At which strain along [010] under uniaxial stress does the volume per atom of Sc3Ge2BiTe8 (Pm) come to 30.11 Å³, within 0.01 Å³? We answer this with rev-vdW-DF2 calculations in VASP. The available settings are limited to 0, +0.5, +1 and +1.5 %.

Run 1 at 0 % gives 29.99 Å³. The value so far is too low. Since stretching a crystal usually gives it more volume, the next run used +1 %, which gave 30.11 Å³. The target, 30.11 Å³, is met within tolerance. Search complete.